Which of the films with (100) faces that contain oxygen reaches a target ionisation energy

The aim is to find, among 12 films with (100) faces that contain oxygen, a crystal with an ionisation energy of 3.80 eV within 0.10 eV. Candidates are calculated one after another with PBEsol in the unnamed code.

Below, the mean nearest-neighbour distance of each candidate is given as found in earlier calculations.

\begin{tabular}{lrrr}
\hline
candidate & crystal structure & film & mean nearest-neighbour distance (Å) \\
\hline
HfTiO4(100) & C2/m & 18.1 Å & 1.8954 \\
Ba2SnPbO6(100) & I4/m & 8.9 Å & 2.1557 \\
TiO2(100) & Pbcn & 4.5 Å & 1.7834 \\
GaInO3(100) & C2/m & 6.4 Å & 1.9130 \\
K4IrO4(100) & I4/m & 15.6 Å & 2.2181 \\
SrCu2O3(100) & Cmmm & 7.8 Å & 1.9677 \\
Lu4S5O(100) & C2 & 9.8 Å & 2.3621 \\
LaZnPO(100) & P4/nmm & 6.0 Å & 2.3077 \\
ThHfAg2P2O2(100) & – & 8 Å, Hf at the surface & 2.3199 \\
Sc2O3(100) & C2/m & 5.6 Å & 2.0205 \\
TeO2(100) & P4\_12\_12 & 9.7 Å & 1.8898 \\
Na3VO4(100) & I-42m & 12.5 Å & 1.9065 \\
\hline
\end{tabular}

Earlier results indicate that, for films with (100) faces that contain oxygen, the ionisation energy is mostly lower where the mean nearest-neighbour distance is larger. The choice of candidates follows this pattern.

1. We start with Sc2O3(100), which gives 6.39 eV.
2. Too high. A larger mean nearest-neighbour distance should help, so LaZnPO(100) (2.3077 Å) comes next and yields 3.81 eV.

This is the crystal that was sought, and no further candidates need to be checked.